Step by step: reaching a chosen minimum direct gap in MgC2 (I4/mmm) by changing the thickness of a film with (001) faces

Our question is simple to state: what thickness of a film with (001) faces brings the minimum direct gap of MgC2 (I4/mmm) to 2.912 eV, to within 0.020 eV? Calculations with SCAN in VASP will tell us. The geometry of each crystal comes from an earlier relaxation with r2SCAN, a separate method. Runs are available at 8.4, 11.2, 14.1 and 16.9 Å and at no other settings.

To begin, we try 16.9 Å. The result is 2.637 eV. The value from the first run, made at the end of the range, is too low. The remaining settings all lie on one side, so 14.1 Å comes next. It yields 2.730 eV.

We are closer but not there yet. A run further on, at 11.2 Å, gives 2.905 eV. This lies within the tolerance, so we are done.